Here the aim is to adjust the pressure until the lattice parameter c of Sr2NbBiO6 (Pmm2) comes within 0.030 Å of 5.026 Å. Each run is a calculation with PBEsol in SIESTA. Only the settings 0, 4, 8 and 12 GPa are available for the calculations.

At 12 GPa, the calculated value is 4.604 Å. The value so far is too low. We know that pressure usually shortens the lattice parameters, so the next setting to try is 8 GPa. It gives 4.761 Å.

A linear estimate from the last two runs places the target near 1.2 GPa. The closest setting we can use is 0 GPa, and there the result is 5.301 Å. If we draw a straight line through the last two runs, it meets the target at roughly 4.1 GPa. We therefore take the nearest available setting, 4 GPa, and obtain 5.047 Å. Since this value is close enough to the target of 5.026 Å, the search is complete. It took four runs.

All of the calculations described above are gathered below, listed in the order in which they were made.

| pressure (GPa) | c (Å) |
|---|---|
| 12 | 4.604 |
| 8 | 4.761 |
| 0 | 5.301 |
| 4 | 5.047 |